Determination of the thickness of a film with (001) faces at which ZrRuP (Pnma) attains a given mean nearest-neighbour distance

The question to be answered is at which thickness of a film with (001) faces the mean nearest-neighbour distance of ZrRuP (Pnma) reaches 2.4822 Å, within 0.0020 Å. It is answered by calculations with r2SCAN+rVV10 in the unnamed code. Calculations can be carried out at the following settings only: 3.6, 7.3, 10.9 and 14.6 Å.

A starting value of 2.4756 Å is obtained at 7.3 Å.

As the result lies too low and one run gives no direction, a second calculation is carried out at 10.9 Å. It yields 2.4808 Å. The result agrees with the target within the tolerance, so the search is stopped after two runs.